At which biaxial strain in the (001) plane does the in-plane stress of Ta3Nb3CN5 (Cm) reach −11.773 GPa, within 1.000 GPa? To answer this, calculations with PBEsol in VASP 6.6.1 are run at several settings. The settings available for the runs are limited to -1.6, -0.8, +0.8 and +1.6 %.

The search opens with a run at −0.8 %, and the result is −5.845 GPa.

The result up to this point is too high. It is known that more stretching needs more tensile stress, so the setting has to be shifted accordingly, and with −1.6 % the calculation gives −12.057 GPa.

With this result inside the tolerance, the search stops, having taken two runs in total.

The runs, interpolated, put the setting for exactly −11.773 GPa at approximately −1.563 %.